The task is to find a crystal with a mean nearest-neighbour distance of 2.499 Å, within 0.040 Å. There are 10 crystals with the wurtzite structure to choose from. We calculate them one by one with revPBE in GPAW.

The known values of the mean atomic mass are these:

```
candidate  mean atomic mass (u)
HfS                         105
BeO                          13
InBi                        162
GaAs                         72
CdTe                        120
InSb                        118
MgTe                         76
SiC                          20
GaP                          50
AlSb                         74
```

The mean atomic mass helps us here. In earlier results for crystals with the wurtzite structure, crystals with a higher mean atomic mass mostly also had a larger mean nearest-neighbour distance.

1. The search begins with MgTe, which gives 2.840 Å.
2. This is too high. So we pick a crystal with a lower mean atomic mass: GaP, with 50 u. It gives 2.412 Å.
3. The straight line through the last two results reaches the target at a mean atomic mass of about 55 u, and GaAs (72 u) is closest among those left. It gives 2.512 Å.

It is within the tolerance, so the search ends with this crystal.